The question here is which of 13 films with (100) faces has an electron affinity of 3.432 eV, within 0.090 eV. The electron affinity is calculated for one candidate at a time with SCAN in VASP 6.6.1. Prior to the calculations reported here, each structure was relaxed with PBEsol. For each candidate, the band gap is already known from earlier calculations and is given in the following table.

```
candidate,crystal structure,film,band gap (eV)
Zr3S2O4(100),–,"8 Å, S at the surface",1.7
AlIn4As3P2(100),C2,18.7 Å,1.2
Al2Ga2InP5(100),Imm2,7.8 Å,1.4
Mg4ZnO5(100),C2/m,17.2 Å,0.5
LiBiTeSe(100),Pmn2_1,8.9 Å,0.6
Ga3AsP2(100),I-4m2,5.8 Å,0.4
MgZnO2(100),Pmn2_1,9.8 Å,2.6
BaBiBrO2(100),I4mm,4.1 Å,3.0
CsCNO(100),Pnma,11.7 Å,5.0
ZrO2(100),–,"8 Å, O at the surface",4.0
HfO2(100),Pca2_1,10.4 Å,4.6
Mg3H2I2Cl2(100),–,"7 Å, I at the surface",2.9
GaInSeS(100),Pmn2_1,7.7 Å,1.4
```

As earlier results for films with (100) faces show, those with a larger band gap tend to have a smaller electron affinity, which serves as a guide in choosing candidates.

First, Ga3AsP2(100) is calculated, giving an electron affinity of 4.970 eV. The result is too high, so the next candidate should have a larger band gap: MgZnO2(100), at 2.6 eV, which gives 3.417 eV. With this result inside the tolerance, the search among crystals ends after two runs.